Among 10 films with (10-10) faces, we look for a crystal whose electron affinity equals 3.557 eV within 0.060 eV. Each candidate is calculated in turn with HSE06 in VASP 6.6.1. All crystal structures are relaxed beforehand with r2SCAN. The following table gives the band gap of each candidate as obtained in earlier calculations.

| candidate | crystal structure | film | band gap (eV) |
|---|---|---|---|
| CdCN2(10-10) | R-3m | 6.1 Å | 1.6 |
| AlAs(10-10) | wurtzite | 6.9 Å | 2.3 |
| MgTe(10-10) | NiAs type | 7.2 Å | 2.2 |
| Al5GaN6(10-10) | P31m | 14.1 Å | 4.2 |
| ZnHgS2(10-10) | P6_3mc | 10.2 Å | 1.7 |
| AlInCu2O4(10-10) | P-3m1 | 13.3 Å | 1.7 |
| InN(10-10) | wurtzite | 15.3 Å | 0.8 |
| Li2SnF6(10-10) | P-31m | 17.5 Å | 7.8 |
| CdSe(10-10) | wurtzite | 7.6 Å | 2.2 |
| ScAl2GaO6(10-10) | P-3m1 | 5.4 Å | 3.9 |

Earlier results for films with (10-10) faces show that those with a larger band gap mostly have a smaller electron affinity, and this trend guides the choice among the candidates. A first calculation for Li2SnF6(10-10) gives 2.817 eV. Being below the target, this points to a crystal with a smaller band gap, and Al5GaN6(10-10), at 4.2 eV, yields 2.410 eV. Contrary to the rule of thumb, Al5GaN6(10-10) lands further from the target, which shows that band gap is not all that counts. The search goes on. Since the result is too low, the next candidate has a smaller band gap. For InN(10-10) (0.8 eV), we obtain 4.858 eV. A linear estimate from the last two points suggests a band gap near 2.6 eV. The closest remaining candidate is AlAs(10-10), at 2.3 eV, giving 3.550 eV. This crystal meets the requirement, and no further candidates need checking.